# Picking out one of the crystals of two elements by its density of states at the Fermi level

The question is which of 10 crystals of two elements has a density of states at the Fermi level of 0.774 states/eV per atom, within 0.040 states/eV per atom. The density of states at the Fermi level is calculated for one candidate at a time with LDA in Elk. The crystal structures were relaxed beforehand with PBE+D3(BJ).

Each candidate comes with a known mean atomic mass, listed here.

| candidate | mean atomic mass (u) |
|---|---|
| PtTe2 (CdI2 type) | 150 |
| ZrCl (R-3m) | 63 |
| PtSe2 (CdI2 type) | 118 |
| HfCl (R-3m) | 107 |
| TaS2 (R3m) | 82 |
| ZrCl (wurtzite) | 63 |
| VS2 (CdI2 type) | 38 |
| InSe (NiAs type) | 97 |
| IrSe2 (CdI2 type) | 117 |
| ZrCl (zinc blende) | 63 |

In earlier results for crystals of two elements, those with a higher mean atomic mass have mostly had a lower density of states at the Fermi level, and this guides the choice here.

1. First up is ZrCl (zinc blende), with a result of 1.526 states/eV per atom.
2. That is too high, so the next candidate should have a mean atomic mass that is higher: PtSe2, with 118 u. It gives 0.274 states/eV per atom.
3. A linear estimate from the last two results points to a mean atomic mass of roughly 96 u. The nearest remaining crystal is InSe (97 u), and its result is 0.296 states/eV per atom.
4. The result is too low, so a crystal whose mean atomic mass is lower comes next. That is TaS2 (82 u), which gives 0.785 states/eV per atom.

This crystal fits the requirement, so no further candidates need to be checked.